Finding the strain along [1-100] under uniaxial stress that gives TiSi4C5 (R3m) a chosen mean nearest-neighbour distance

The mean nearest-neighbour distance of TiSi4C5 (R3m) is to be brought to 1.9079 Å, within 0.0003 Å, by a suitable choice of strain along [1-100] under uniaxial stress. The calculations use PET-OMat-S in UPET. For this question the available settings are -1, 0, +1 and +2 %. No other values can be computed.

Starting at 0 %, the calculation gives 1.9070 Å.

Here the value is too low, and stretching a crystal usually moves its atoms apart. This points to +2 % as the next setting, which yields 1.9097 Å.

The last two results, joined by a straight line, reach the target at about +0.7 %. A run at +1 %, the nearest setting, gives 1.9085 Å.

Between 0 % and +1 %, two neighbouring settings, the result passes the target of 1.9079 Å, yet neither run lands within the tolerance. The best available setting is +1 %, which gives 1.9085 Å. Joining the two results with a straight line suggests about +0.6 %.